This search asks at which biaxial strain in the (0001) plane the effective hole mass of NaLiTaNbO6 (R3) reaches 2.641 mₑ, within 0.020 mₑ. PBEsol calculations in Quantum ESPRESSO answer it. The data set contains runs at -0.75, 0, +0.75 and +1.5 % only.

Starting at -0.75 %, the calculation gives 2.308 mₑ. The search opens at the extreme setting, and the result falls short of the target. Settings on one side are all that is left, and the next run, at +0.75 %, yields 2.417 mₑ. The last step goes the right way but not far enough, so the next run moves on to +1.5 %. It gives 2.648 mₑ. With this result inside the tolerance, the search is complete. An interpolation between the runs places the exact value of 2.641 mₑ near +1.477 %.

All runs mentioned above appear in the table below, from first to last.

| strain (%) | hole mass (mₑ) |
|---|---|
| -0.75 | 2.308 |
| 0.75 | 2.417 |
| 1.5 | 2.648 |